At what biaxial strain in the (001) plane does YbSe (rock salt) attain a mean nearest-neighbour distance of 2.927 Å, to within 0.001 Å? Calculations with TPSS in VASP are used to answer this. Calculations are available only at the following settings: 0, +1, +2 and +3 %.

Starting at 0 %, one obtains 2.945 Å. The first run used the extreme setting, and the value it gave is too high. Only settings on one side of the range remain, so +1 % is tried next. It gives 2.939 Å. According to a linear estimate based on the last two runs, the target should be met at about +3.0 %. At +3 %, the nearest setting that can be used, the result is 2.927 Å. With this result inside the tolerance, the search is complete after three runs.